Which pressure gives KHf2BiO6 (Amm2) a lattice parameter c of 5.7796 Å, within 0.0100 Å? Runs with PBEsol in VASP 6.6.1 settle it. Runs can be done only at 0, 5, 10 and 15 GPa.

We start at 15 GPa and obtain 5.6754 Å. The value so far is too low. Since pressure usually shortens the lattice parameters, the next setting is 10 GPa, which gives 5.7374 Å. From a straight line through the last two points, the target lies at about 6.6 GPa. At 5 GPa, the nearest available setting, the run gives 5.8077 Å. The search ends without a match. 5 GPa and 10 GPa are adjacent settings whose results bracket 5.7796 Å, but neither is within the tolerance. Closest: 5 GPa, giving 5.8077 Å. A straight line between the two reaches the target near 7.0 GPa.